## Biaxial strain in the (0001) plane as a handle on the maximum zone-centre phonon frequency without LO shift of SiO2 (P3_121)

We look for the biaxial strain in the (0001) plane that gives SiO2 (P3_121) a maximum zone-centre phonon frequency without LO shift of 1137.6 cm⁻¹, within 0.6 cm⁻¹, using PBEsol calculations in the unnamed code. For this exercise, the available settings are limited to 0, +1.2, +2.4 and +3.6 %.

A first calculation at 0 % yields 1134.2 cm⁻¹. Since the starting setting was an extreme one and its result came out too low, the search can only move in one direction. Trying +2.4 % gives 1141.4 cm⁻¹.

Next, a linear estimate from the last two runs gives about +1.1 %, so the run is made at +1.2 %. It gives 1137.4 cm⁻¹. With this, the result is within the tolerance and we stop after three runs.